### Finding a target minimum optical phonon frequency among crystals of space group I4/mmm

Among 9 crystals of space group I4/mmm, we want one whose minimum optical phonon frequency is 68.8 cm⁻¹, within 6.0 cm⁻¹. The minimum optical phonon frequency is calculated for each candidate in turn, with rev-vdW-DF2 in VASP 6.6.1.

The mean atomic mass of each candidate is already known and is listed below.

```
candidate,mean atomic mass (u)
Ca2SiO4,25
LiBr,43
HgBr,140
LiF,13
LiI,67
HgF,110
WAs2,111
TiH2,17
TiGe3,66
```

Among crystals of space group I4/mmm, those with a higher mean atomic mass mostly have a lower minimum optical phonon frequency, judging by earlier results. That shapes which candidate we try.

We start with Ca2SiO4. Its minimum optical phonon frequency is 197.7 cm⁻¹. That is too high, so we move to a crystal with a higher mean atomic mass: LiBr, at 43 u. It gives 64.7 cm⁻¹. This is the crystal we were looking for, so the search stops after two runs.